### Tuning the density of Hf3Ta2WN6 (P-6) by strain along [1-100] under uniaxial stress

Which strain along [1-100] under uniaxial stress gives Hf3Ta2WN6 (P-6) a density of 13.773 g/cm³? The tolerance is 0.006 g/cm³. Runs with MACE-MPA-0 in MACE 0.3.16 settle this. Runs are available only at the following settings: 0, +1.2, +2.4 and +3.6 %.

At 0 % the result is 13.817 g/cm³. It is known that stretching a crystal usually lowers its density. The value reached so far is too high. The next run therefore uses +1.2 %. Its result is 13.777 g/cm³. This lies within the tolerance, and the search ends.